# Screening crystals of space group Pmm2 that contain tin by maximum zone-centre phonon frequency without LO shift

Among 14 crystals of space group Pmm2 that contain tin, we search for a maximum zone-centre phonon frequency without LO shift of 112.9 cm⁻¹, with a tolerance of 20.0 cm⁻¹. The maximum zone-centre phonon frequency without LO shift is calculated for one candidate after another, with MACE-MPA-0 in MACE 0.3.16.

We already have the volume per atom for each candidate from earlier calculations. Here they are.

```
candidate    volume per atom (Å³)
Ba3CdSn4O12                 14.24
CaSn2PbO6                   13.98
BaSn2PbO6                   14.53
SrSn2PbO6                   14.11
SiGeSn2                     28.02
NiCu2Ag3Sn2                 16.76
CuPd3Sn2Bi2                 21.75
Zr3Hf4Sn                    22.62
ZrTiSn2O6                   15.02
AgPd2Sn                     17.36
Ba3Ti2SnO9                  13.81
Ni3Au3Sn2                   16.44
Ca2ZrSnO6                   14.34
Co3Ag3Sn2                   16.25
```

For crystals of space group Pmm2 that contain tin, earlier results show that the volume per atom and the maximum zone-centre phonon frequency without LO shift mostly move in opposite ways. So a larger volume per atom points to a lower maximum zone-centre phonon frequency without LO shift. I chose candidates with this in mind. The search begins with BaSn2PbO6. Its maximum zone-centre phonon frequency without LO shift is 622.4 cm⁻¹. That value is too high. We move to a larger volume per atom and take Zr3Hf4Sn, whose volume per atom is 22.62 Å³. The result is 126.7 cm⁻¹. The value is close enough to 112.9 cm⁻¹. This crystal is the answer.